Adjusting the isotropic strain to set the volume per atom of Ti (hcp)

Using r2SCAN in the unnamed code, we look for the isotropic strain at which the volume per atom of Ti (hcp) equals 17.07 Å³ to within 0.08 Å³. The choice is limited to -3, -2.5, -2, -1.5, -1, -0.5 and 0 %. Runs at other settings are not possible.

A first run at -1.5 % yields 16.56 Å³. The result so far is too low, and a stretched lattice has more volume per atom. On that basis the search continues with -0.5 %, which returns 17.07 Å³. This is within the tolerance, so the search ends here.